## Tuning the volume per atom of Zn2CdHg2S5 (Imm2) through the biaxial strain in the (010) plane

The question here is at which biaxial strain in the (010) plane the volume per atom of Zn2CdHg2S5 (Imm2) reaches 22.74 Å³, within 0.04 Å³, and we answer it with r2SCAN calculations in VASP. Keep in mind, though, that runs are possible at -1.5, -0.75, 0, +0.75 and +1.5 % and nowhere in between.

Our opening run at 0 % yields 23.11 Å³. What we have so far is too high. Physics helps here: stretching a crystal usually gives it more volume. Following that, the next setting is −1.5 %, and it gives 22.72 Å³. This lands close enough to 22.74 Å³, so we are done after two runs.